Data on Al2SeS (single layer): lattice parameter a versus share of Al replaced by Ga

The aim here is to find the share of Al replaced by Ga at which the lattice parameter a of Al2SeS (single layer) reaches 3.679 Å within 0.003 Å, using PBE calculations in GPAW 26.7.0. Runs are available at 0, 25, 50, 75 and 100 % and at no other settings, which means the setting in question can only be one of these.

The search begins at 100 %, where the result is 3.731 Å. The first run sat at one end of the available settings, and its value came out too high. That left settings on one side only, so the search moved to 50 %, which gave 3.708 Å.

Since the step was in the right direction yet too small, the next setting, 0 %, lies further on. It gives 3.678 Å. The result is within the tolerance of the target, which concludes the search.